The aim is to find the share of As replaced by Sb at which Ga2AsP (Pm) attains a lattice parameter b of 4.0852 Å, to within 0.0080 Å. Calculations with PBEsol in the unnamed code provide the answer. Runs are available at 0, 33.3, 66.7 and 100 % and at no other settings.

We begin at 66.7 % and obtain 4.0279 Å. We need a second point to find the direction, as the result is too low. At 33.3 %, the calculation yields 3.9756 Å. The direction of the last step is wrong. A run at 100 %, on the opposite side, gives 4.0813 Å. This meets the target of 4.0852 Å within the tolerance, so no further runs are needed.